This memo reports a search for the biaxial strain in the (100) plane at which Nb2WMo (P2/m) has a volume per atom of 15.70 Å³, to within 0.02 Å³. All runs use LDA in GPAW 26.7.0. Runs are available only at -3.6, -2.4, -1.2 and 0 %.

Starting at 0 % yields 15.96 Å³.

So far the value is too high, and stretching a crystal usually gives it more volume. On that basis -2.4 % is next. Outcome: 15.71 Å³.

That is within tolerance of the target, so the search stops here.